### Which strain along [0001] under uniaxial stress gives LuZn3As2P (P-6m2) the wanted uniaxial stress

Target: a uniaxial stress of 1.760 GPa, within 0.200 GPa, for LuZn3As2P (P-6m2). Setting varied: strain along [0001] under uniaxial stress. Method: LDA in VASP. The accessible settings are limited to -1, -0.5, +0.5 and +1 %.

The search starts at +0.5 %, which gives 0.851 GPa.

So far the result is too low. Because more stretching needs more tensile stress, the search moves to +1 %. The result there is 1.686 GPa. The result lies close enough to 1.760 GPa, within the tolerance, and the search is complete.